This section asks what biaxial strain in the (001) plane brings the in-plane stress of TaNbAs2 (Imm2) to −3.551 GPa. A tolerance of 0.800 GPa applies, and the calculations use r2SCAN in VASP 6.6.1. No settings other than -2.4, -1.2, +1.2 and +2.4 % can be run.

Starting at +1.2 %, the calculation returns 3.872 GPa. Because more stretching needs more tensile stress, the search can respond to a value that is too high in a definite way. It continues with −2.4 %. That run gives −8.372 GPa. Fitting a straight line through the last two runs suggests about −1.0 %. At −1.2 %, the nearest available setting, the value is −3.965 GPa. With this value the target is reached within the tolerance. The search is complete.